**Target lattice parameter c for La4Ni3O8 (I4/mmm), varying the pressure**

For La4Ni3O8 (I4/mmm), the pressure is varied until the lattice parameter c is 25.747 Å within 0.030 Å. Each run is a PBEsol calculation in VASP 6.6.1. We can run at 0, 2, 4, 6 and 8 GPa, nothing in between.

Run one is at 0 GPa and gives 26.039 Å.

Pressure usually shortens the lattice parameters. With the current value too high, that points to 2 GPa, which gives 25.891 Å.

The last two runs give a linear estimate of about 3.9 GPa. Nearest available: 4 GPa, with 25.747 Å.

Close enough to 25.747 Å, and the search stops here.